At which strain along [100] under uniaxial stress does the volume per atom of NiPdSi2 (Pmc2_1) reach 13.251 Å³, within 0.004 Å³? We answer this with PET-MAD-S 1.6 calculations in UPET. We can run the calculations only at -2.4, -1.6, -0.8 and 0 %.

Our first run uses -0.8 % and returns 13.280 Å³. The current value is too high. Physics tells us that stretching a crystal usually gives it more volume. On that basis we pick -2.4 % next and get 13.225 Å³. A straight line through the last two runs reaches the target at about -1.64 %. The nearest available setting is -1.6 %, which gives 13.252 Å³. That is within the tolerance, so no further runs are needed.